Screening crystals of space group I-4m2 that contain phosphorus by band gap

Among 12 crystals of space group I-4m2 that contain phosphorus, we look for one with a band gap of 1.98 eV ± 0.04 eV. Candidates are calculated one by one with G0W0@PBEsol in VASP. Structures had been relaxed with PBEsol before these calculations.

The mean atomic mass of each candidate is already known:

\begin{tabular}{lr}
\hline
candidate & mean atomic mass (u) \\
\hline
Al2InP3 & 43.6 \\
AlGa2P3 & 43.2 \\
Al3Sb2P & 59.2 \\
Ga3SbP2 & 65.5 \\
Al2GaP3 & 36.1 \\
Al2GaAsP2 & 43.4 \\
AlGa2AsP2 & 50.5 \\
AlGa2As2P & 57.9 \\
B3PN2 & 15.2 \\
AlIn2As2P & 72.9 \\
GaB2PN2 & 25.1 \\
AlIn2P3 & 58.3 \\
\hline
\end{tabular}

Guide: among crystals of space group I-4m2 that contain phosphorus, earlier results link a higher mean atomic mass with a smaller band gap in most cases.

Starting with Al2InP3, the calculation gives 2.20 eV.

The value exceeds the target, so the choice moves to a higher mean atomic mass. AlGa2AsP2 (50.5 u) gives 2.00 eV.

This matches the target of 1.98 eV, so this crystal is the one sought. The search ends after two runs.